# Searching crystals that contain silver for a target formation energy

Which of these 12 crystals that contain silver has a formation energy of −0.2233 eV/atom, within 0.0200 eV/atom? We calculate the formation energy one candidate at a time with PET-MAD-S 1.6 in UPET 0.3.1. Below is the mean atomic mass for every candidate, known before the search starts.

| candidate | structure | mean atomic mass (u) |
|---|---|---|
| InAg2Au | P-3m1 | 132 |
| Na2AgAs | Cmcm | 57 |
| CdAg2SnSe2S2 | Ama2 | 84 |
| CuAgPdSb | F-43m | 100 |
| K2AgAs | P6_3/mmc | 65 |
| Ag2HgSnTe2S2 | Fmm2 | 107 |
| Cs2AgBiSb2 | P-4m2 | 138 |
| AlAgTe2 | I-42d | 98 |
| MgAg2GeTe4 | I-4 | 103 |
| AgPdSnSb | P3m1 | 114 |
| AgSiPb | P6_3/mmc | 114 |
| La4MgIn3Ag8 | Pm-3m | 112 |

We lean on earlier results for crystals that contain silver, in which a higher mean atomic mass mostly goes together with a higher formation energy.

First up is K2AgAs, with a formation energy of −0.3738 eV/atom.

Too low. Going to a higher mean atomic mass, we tried CdAg2SnSe2S2 (84 u) and got −0.3381 eV/atom.

That is too low, so we moved to a crystal with a higher mean atomic mass: AlAgTe2, at 98 u. It gives −0.4499 eV/atom.

The result for AlAgTe2 moved away from the target, against the rule of thumb, so the mean atomic mass is not all that matters. We carry on with the search. Since we fell short, the next candidate is AgPdSnSb, whose mean atomic mass is higher at 114 u. It comes out at −0.2110 eV/atom.

This is the one we were looking for, found after four runs.